To locate the biaxial strain in the (001) plane giving a mean nearest-neighbour distance of 1.753 Å (within 0.001 Å) for MgZn2Be2O5 (Cm), a series of PBEsol calculations was run in SIESTA 5.4.2. The grid of settings comprised -3, -1.5, 0, +1.5 and +3 % only.

At 0 %, the initial calculation yielded 1.766 Å. The value obtained so far was too high. Since stretching a crystal usually moves its atoms apart, the next run used -1.5 %, which gave 1.759 Å. From the last two points, a linear estimate put the target at roughly -2.8 %. The closest setting, -3 %, was used next and gave 1.753 Å. With this result inside the tolerance, the search ended.